# Adjusting the biaxial strain in the (11-20) plane to reach a required volume per atom of AlGa2InSb4 (R3m)

A volume per atom of 31.879 Å³, within 0.070 Å³, is targeted for AlGa2InSb4 (R3m) by varying the biaxial strain in the (11-20) plane. All runs were made in SIESTA 5.4.2 with PBE+D3. The available settings are limited to -1, 0, +1 and +2 %.

A first calculation was made at -1 %, giving 31.005 Å³.

The value so far is too low. Since stretching a crystal usually gives it more volume, the next run uses +1 %, which gives 31.868 Å³. The target of 31.879 Å³ is thus met within tolerance, and the search stops here.